The task is to find, among 15 crystals of four elements, a crystal whose effective electron mass is 0.643 mₑ to within 0.050 mₑ. The effective electron mass is computed with PBEsol in GPAW 26.7.0, one crystal after another. Previous calculations have already given the band gap of all candidates, summarised below.

| candidate | structure | band gap (eV) |
|---|---|---|
| SrY2TiO6 | R32 | 2.24 |
| NaTi2BiO6 | P4/mmm | 1.97 |
| RbYMg4As4 | P2/m | 0.77 |
| CsAlSiO4 | P1 | 4.03 |
| KLiCdTe2 | I-4m2 | 1.35 |
| ZnAlSbTe | R3m | 1.12 |
| Ba2ZnTeO6 | Fm-3m | 0.81 |
| WGePbO6 | P2 | 3.39 |
| K2Hg3Si2S8 | C2 | 1.59 |
| RbTiAgO3 | C2/c | 1.77 |
| Al3InCd2O8 | Cm | 1.20 |
| MgTaNbO6 | P4_2nm | 2.50 |
| AlIn3Cd2O8 | R-3m | 1.15 |
| HfTi2SnO8 | P2 | 3.13 |
| Cs2NaAlF6 | Fm-3m | 6.98 |

In earlier work on crystals of four elements, crystals with a larger band gap mostly had a larger effective electron mass. We rely on this trend, within crystals of four elements, to pick the next candidate.

Starting with ZnAlSbTe, we find an effective electron mass of 0.109 mₑ. With the value too low, the next choice is HfTi2SnO8, which has a larger band gap of 3.13 eV and gives 1.218 mₑ. The linear estimate through the last two points is a band gap of about 2.09 eV. We calculate NaTi2BiO6, whose band gap of 1.97 eV is closest, and get 0.677 mₑ. We have found the crystal we were looking for, after three runs.